## The biaxial strain in its plane at which PbSe (single layer) reaches the wanted minimum direct gap

We looked for the biaxial strain in its plane that brings the minimum direct gap of PbSe (single layer) to 1.238 eV, with a tolerance of 0.010 eV, using PBEsol in GPAW 26.7.0. The calculations could be done at 0, +1.2, +2.4 and +4.8 % only.

The first run, at 0 %, gives 1.113 eV. The value from the first run, at the extreme setting, was too low. With only one direction left to go, we moved on to +2.4 %. This run gave 1.242 eV. That lies within the tolerance of the target, so no more runs are needed.